The question here is which pressure sets the lattice parameter b of AgW (Cmmm) to 4.528 Å, within 0.003 Å, and we answer it with EAM calculations in LAMMPS 22 Jul 2025. The available settings are 0, 2.5, 5 and 7.5 GPa, and no others.

Our first run uses 5 GPa and returns 4.546 Å.

So far the result is too high, and pressure usually shortens the lattice parameters. The search therefore continues with 7.5 GPa and obtains 4.528 Å.

With this value inside the tolerance, no further run is needed.